Finding the right share of Cd replaced by Hg for the lattice parameter c of CdS (wurtzite)

In this part we want to find the share of Cd replaced by Hg at which the lattice parameter c of CdS (wurtzite) reaches 6.9119 Å, within 0.0050 Å. To answer this we ran calculations with rev-vdW-DF2 in CP2K. Only the settings 0, 33.3, 50, 83.3 and 100 % were possible for the runs.

The run at 33.3 % comes out at 6.8661 Å. The value is below the target, but from a single run we do not know in which direction to move. A second run at 83.3 % gives 6.9123 Å. That is within the tolerance, so the search stops here. Between the runs we made, exactly 6.9119 Å should be reached near 82.9 %.